At what biaxial strain in the (0001) plane does AgAu2Sn (P-6m2) reach a mean nearest-neighbour distance of 2.766 Å, within 0.001 Å? Calculations with r2SCAN in VASP can answer that, as follows. Of all the settings one might want, only -0.8, 0, +0.8 and +1.6 % can actually be computed.

The first run, at 0 %, gives 2.780 Å. Since the result is too high and a single run cannot tell the direction, I checked +0.8 % as well. The result there is 2.775 Å.

Fitting a straight line to the last two runs gives roughly +2.24 %. Taking the nearest available setting, +1.6 %, the result is 2.766 Å. That is within tolerance of the target, so the search stops here.

For reference, the table below lists every run from above in the order they were run.

```
strain (%)	mean nearest-neighbour distance (Å)
0	2.780
0.8	2.775
1.6	2.766
```